Which of 10 crystals of space group I-42m has a volume per atom of 21.881 Å³, within 0.600 Å³? I calculate the volume per atom with r2SCAN+rVV10 in VASP, one candidate at a time. The following table gives the known mean atomic mass of every candidate.

| candidate | mean atomic mass (u) |
|---|---|
| AlGaTl2Se4 | 102.67 |
| CaLi2GeO4 | 23.82 |
| Zr3TiO8 | 37.46 |
| Mg4TeSe2S | 51.85 |
| ScAl2BiO6 | 40.39 |
| Si7Pb | 50.47 |
| AgIO4 | 49.79 |
| Zr2HfTiO8 | 44.73 |
| Ga4Bi2SbP | 106.20 |
| Si7Sn | 39.41 |

To pick candidates, I rely on what earlier results show for crystals of space group I-42m: those with a higher mean atomic mass mostly have a larger volume per atom. For ScAl2BiO6, the first candidate, I get a volume per atom of 9.978 Å³. The result is below the target. I therefore choose AlGaTl2Se4, with a higher mean atomic mass of 102.67 u, and get 25.934 Å³. Since the value is too high, I move to Si7Pb, whose mean atomic mass is lower at 50.47 u. The result is 21.968 Å³. It matches the target of 21.881 Å³ within the tolerance, so this is the crystal I was looking for.